### Which strain along [010] under uniaxial stress sets the minimum direct gap of GaInN2 (Pmc2_1) to a given value

For GaInN2 (Pmc2_1), I searched for the strain along [010] under uniaxial stress that gives a minimum direct gap of 1.249 eV within 0.006 eV, using LAK in VASP. The input structures are PBEsol-relaxed. Only -1.5, -0.75, 0, +0.75 and +1.5 % can be run, and nothing in between.

First run, at 0 %: 1.223 eV. That is too low, and one run does not show which direction helps, so I ran -0.75 % as well: 1.252 eV. The target was 1.249 eV, and this result is within the tolerance, which ends the search.